Target: a film height of 3.82 Å for InSiTe3 (single layer), within 0.01 Å. The setting varied is biaxial strain in its plane, and the film height is calculated with r2SCAN using VASP. Only the following settings can be checked: -3, -1.5, 0, +1.5 and +3 %.

First, at -3 %: 3.87 Å. The first run used the setting at one end of the range, and its value came out too high. Only settings on one side remain, so 0 % is next. It gives 3.78 Å.

The next setting comes from a straight line through the last two runs, which hits the target at roughly -1.3 %. Nearest available is -1.5 %, with 3.82 Å. This lies within tolerance of the target of 3.82 Å, and the search ends after three runs.